### Crystals that contain vanadium screened by density

Which of 15 crystals that contain vanadium has a density of 8.75 g/cm³, within 0.20 g/cm³? Candidates are calculated one by one with LDA in the unnamed code. Candidates with their known mean atomic mass:

```
candidate   structure  mean atomic mass (u)
VWN2             P3m1                 65.70
YVO4           I4_1/a                 33.97
NbV2B3         I4/mmm                 37.87
VPt3       Cu3Au type                159.05
V4FeCuO12         P-1                 28.62
TaVSi4             P2                 57.37
VMoN2        P6_3/mmc                 43.73
VTe2        CdI2 type                102.05
VAlO3             R3c                 25.18
V4Co7Ge6        Im-3m                 61.89
TiVPb2O6         Pmm2                 60.92
VSi2           P6_422                 35.70
TiNb2VO8           Cm                 34.38
V2Cd2O7          C2/m                 39.88
VNi4Mo           Pmmn                 63.61
```

For crystals that contain vanadium, a higher mean atomic mass has mostly come with a higher density in earlier results, and the choice uses this.

The first candidate is TiNb2VO8. Its density comes out as 4.65 g/cm³. To bring the value up, the next candidate has a higher mean atomic mass: VNi4Mo (63.61 u). It returns 9.50 g/cm³. A straight line through the last two results puts the target at a mean atomic mass of about 59.09 u. Closest among those left is TaVSi4 (57.37 u), which gives 7.22 g/cm³. Below target, so V4Co7Ge6 is chosen for its higher mean atomic mass of 61.89 u. It yields 8.62 g/cm³. With this result, the crystal sought is identified.